Finding the strain along [0001] under uniaxial stress that gives RbLaS2 (R-3m) a chosen transverse strain

Calculations with PBE+D3(BJ), run in CP2K 2026.2, can tell us at which strain along [0001] under uniaxial stress the transverse strain of RbLaS2 (R-3m) comes to 0.41 %, within a tolerance of 0.04 %. It helps to keep in mind that the calculations cover just -1.6, -0.8, +0.8 and +1.6 %, and nothing beyond these settings.

Starting at -0.8 %, the calculation returns 0.19 %.

It is known that a crystal that is stretched in one direction usually shrinks across it. Because the result obtained so far is too low, the next run uses -1.6 %, and it yields 0.39 %.

The target of 0.41 % has now been reached closely enough, and the search finishes after two runs.